### Screening films that contain phosphorus for a target minimum direct gap

This study searches among 9 films that contain phosphorus for one with a minimum direct gap of 1.111 eV, to within 0.050 eV, calculating candidates one by one with PBEsol in VASP.

The mean nearest-neighbour distance of each candidate is already known from earlier calculations and is listed in the table below.

```
candidate           crystal structure    film  mean nearest-neighbour distance (Å)
Ga3In2As4P(11-20)                 R3m   6.1 Å                               2.4494
GaIn2P3(010)                     Imm2  12.1 Å                               2.4232
GaP(110)                  zinc blende  13.5 Å                               2.3374
Al2InP3(010)                     Imm2  11.9 Å                               2.3763
Ga2In3AsP4(010)                  Imm2   4.1 Å                               2.3956
Ga3As2P(100)                   Pmn2_1   4.0 Å                               2.3472
YZnPO(11-20)                     R-3m   7.7 Å                               2.2519
Ga2InAsP2(010)                     Cm   4.0 Å                               2.3500
Al3Ga3Sb2As3P(010)                 Cm   6.1 Å                               2.4558
```

Earlier results for films that contain phosphorus show that those with a larger mean nearest-neighbour distance mostly have a smaller minimum direct gap. This trend guides the choice of the next candidate. We begin with YZnPO(11-20), for which the calculation gives 1.421 eV. The result lies above the target, so the next choice is GaP(110), with a larger mean nearest-neighbour distance of 2.3374 Å. This gives 1.614 eV. The calculation for GaP(110) did not follow the rule of thumb, as its result lies further from the target. The mean nearest-neighbour distance is thus only a rough guide, and the search proceeds. Since the last result is too high, Ga2In3AsP4(010) is chosen next for its larger mean nearest-neighbour distance of 2.3956 Å. The calculation gives 1.236 eV. A straight line through the last two results puts the target at a mean nearest-neighbour distance of about 2.4148 Å. Of the candidates left, GaIn2P3(010) (2.4232 Å) comes nearest, and it gave 1.129 eV. After four runs, the target is reached: GaIn2P3(010) gives 1.129 eV, close enough to 1.111 eV.